We seek the strain along [001] under uniaxial stress for which the calculated minimum direct gap of SiGeO4 (Cmmm) equals 4.013 eV within 0.020 eV. All runs use rSCAN in VASP. Structural relaxation preceded the calculations and was done with PBEsol. For this question, the available settings are -1.2, 0, +1.2 and +2.4 % only.

At 0 %, the starting point, the result is 3.880 eV.

The result falls short of the target, but from one run alone the direction of change is unknown. A second run at +1.2 % gives 3.747 eV.

A straight line through the last two points puts the target near -1.2 %. We run at -1.2 %, the nearest available setting, and obtain 4.013 eV.

This agrees with the target of 4.013 eV to within the tolerance, which ends the search after three runs.

The table below lists all runs described above, in the order in which they were made.

```
strain (%),minimum direct gap (eV)
0,3.880
1.2,3.747
-1.2,4.013
```